Calculations with PBEsol in VASP are used to locate the pressure at which Al2O3 (R-3c) has a minimum optical phonon frequency of 318.77 cm⁻¹, within 1.00 cm⁻¹. Calculations are available only at 0, 3, 6, 9 and 12 GPa.

A first calculation at 0 GPa yields 300.33 cm⁻¹.

A value that is too low at the extreme setting of the range leaves only one direction open. The search continued with 6 GPa and obtained 312.65 cm⁻¹.

A straight line through the last two runs reaches the target at about 9.0 GPa. The nearest available setting is 9 GPa, which gives 318.07 cm⁻¹.

The result is close enough to 318.77 cm⁻¹ to lie within the tolerance, so the search stops here.